Among 8 crystals that contain zinc, we seek one with a volume per atom of 10.58 Å³ to within 0.50 Å³, calculating the volume per atom with revPBE in Quantum ESPRESSO 7.5 for one candidate at a time. For each candidate, the mean atomic mass is available in advance and is shown below.

```
candidate          mean atomic mass (u)
Ba2ZnWO6 (Fm-3m)                  61.99
ZnO (rock salt)                   40.69
ZnS (wurtzite)                    48.72
Zn2AlPd (F-43m)                   66.04
ZnAl2Se4 (spinel)                 62.18
Ba2ZnTeO6 (Fm-3m)                 56.36
MgZn3O4 (Pm-3m)                   35.56
ZnCdHgTe3 (P3m1)                 126.86
```

In the case of crystals that contain zinc, earlier work shows that a higher mean atomic mass is largely associated with a larger volume per atom, and the search is steered accordingly.

We begin with ZnAl2Se4, for which the volume per atom is 22.26 Å³. With the value too high, a lower mean atomic mass is sought, and MgZn3O4 (35.56 u) is selected. It returns 10.24 Å³. As this matches the target within the tolerance, the crystal sought has been found and the search terminates.